This section determines the strain along [1-100] under uniaxial stress at which Si3N4 (P6_3/m) has a maximum zone-centre phonon frequency without LO shift of 1018.26 cm⁻¹, within 1.00 cm⁻¹, using PBE in Quantum ESPRESSO. Calculations can only be run at 0, +1.2, +2.4 and +3.6 %.

The search begins at 0 %, which gives 1028.59 cm⁻¹.
A value that is too high, from a first run at an extreme setting, leaves settings on one side only. Next in line was +1.2 %, which gave 1022.49 cm⁻¹.
Drawing a straight line through the last two results puts the target near +2.0 %, so the next run is at +2.4 %. It gives 1015.80 cm⁻¹.
Neither +1.2 % nor +2.4 % comes within the tolerance, although their results enclose 1018.26 cm⁻¹ and no setting lies between them. Of the two, +2.4 % is closer, with 1015.80 cm⁻¹. Interpolating linearly gives about +2.0 % as the point where 1018.26 cm⁻¹ would be reached.